For BaS (rock salt), the question is which biaxial strain in the (001) plane gives a volume per atom of 33.510 Å³ within 0.100 Å³. It is answered with PBE+D3(BJ) calculations, run in GPAW 26.7.0. The choice is limited to -2, -1, 0, +1 and +2 %, since these are the only settings at which runs can be made.

A first run is made at 0 %. It gives 32.410 Å³. Here the value is too low, and stretching a crystal usually gives it more volume. This points to +2 % as the next setting, which yields 33.523 Å³. This is within the tolerance of the target, so the search ends after two runs. An interpolation between the runs places the exact value of 33.510 Å³ at about +1.98 %.